The aim is to find the biaxial strain in the plane normal to [111] at which the pressure of TiPt3 (Cu3Au type) reaches -4.8 GPa, within 0.3 GPa. Calculations with PBEsol in the unnamed code answer this. The search is restricted to +0.5, +1, +1.5, +2 and +2.5 %, since runs are possible at these settings alone.

At +0.5 %, the result is -1.7 GPa. The value obtained so far was too high. It is known that stretching a crystal lowers the pressure in it. The next run therefore used +1.5 %, on the side this points to. It gave -4.7 GPa. This value is within the tolerance. The search ends after two runs.